For Al4In2SbN5 (P3m1), the biaxial strain in the (0001) plane is sought at which the mean nearest-neighbour distance equals 2.0237 Å, with a tolerance of 0.0010 Å. The values are obtained from calculations with rev-vdW-DF2 in Quantum ESPRESSO. For this purpose, computations are limited to the values -2, -1, 0, +1 and +2 %.

An initial calculation at 0 % yields 2.0296 Å. The result so far is too high. The relation that stretching a crystal usually moves its atoms apart determines the side on which the search continues, and the calculation at -2 % yields 2.0165 Å. According to a linear estimate from the last two runs, the target lies at about -0.9 %. The calculation is carried out at -1 %, the nearest available setting, and produces 2.0237 Å. The value falls within the accepted tolerance, which brings the search to an end after three runs.